### Value of biaxial strain in the (0001) plane giving a required in-plane stress for Si5Ge6Sn (P3m1)

The in-plane stress of Si5Ge6Sn (P3m1) is to reach 2.476 GPa, within 0.500 GPa, by choice of the biaxial strain in the (0001) plane. Runs use PBEsol in VASP. The available settings are limited to -3, -1.5, +1.5 and +3 %.

The first run, at -3 %, gives -5.387 GPa. The value so far is too low. Since more stretching needs more tensile stress, the next run uses -1.5 %, which gives -2.592 GPa.

Taking the last two runs as a straight line, the target falls at about +1.2 %. The closest setting available, +1.5 %, yields 2.435 GPa. Result at +1.5 %: 2.435 GPa. This meets the target of 2.476 GPa.